# Target band gap of Y2Sc5N7 (R-3m): scan over biaxial strain in the (0001) plane

The task was to find the biaxial strain in the (0001) plane at which the band gap of Y2Sc5N7 (R-3m) reached 0.30 eV, within 0.01 eV. This was answered with calculations using r2SCAN in VASP 6.6.1. Runs were limited to -2.25, -1.5, -0.75 and 0 %, and the answer was sought among these settings only.

Starting at 0 %, the calculation returned 0.36 eV. The opening run sat at one end of the range of settings, and its result was too high. That left settings on one side only, and the run at -0.75 % that followed gave 0.35 eV. Since the last step had not gone far enough, the next run was at -1.5 %. The result was 0.30 eV. This was close enough to the target, and we stopped the search at that point.